### Worked example: the pressure at which Al (fcc) reaches a given change in volume per atom

For Al (fcc) we seek the pressure that brings its change in volume per atom to -5.0 %, allowing a tolerance of 0.5 %. The calculations are run with r2SCAN in the unnamed plane-wave code. It should be borne in mind that the computations are limited to 5, 10, 15 and 20 GPa.

Starting at 20 GPa, the result is -14.3 %. With the first run made at a limit of the range and its value too low, settings on only one side are left for consideration. 15 GPa is selected next. The result is -11.7 %.

A straight line through the last two runs reaches the target at about 2.1 GPa. The nearest available setting is 5 GPa, which gives -4.7 %. We are within the tolerance, so the search is complete.